Target: a minimum direct gap of 7.13 eV ± 0.03 eV for SiCO4 (P2). Setting varied: biaxial strain in the (001) plane. Method: r2SCAN in VASP. Before the property calculations, each structure was relaxed with PBEsol. Runs are available only at 0, +1.5, +3 and +4.5 %.

The first run, at +3 %, gives 6.94 eV. The result is below the target. To learn the direction, a run at +4.5 % follows, which gives 6.72 eV. The last two results, joined by a straight line, point to about +1.7 %. We run the nearest available setting, +1.5 %, and obtain 7.14 eV. The search is complete after three runs, since this value is within the tolerance.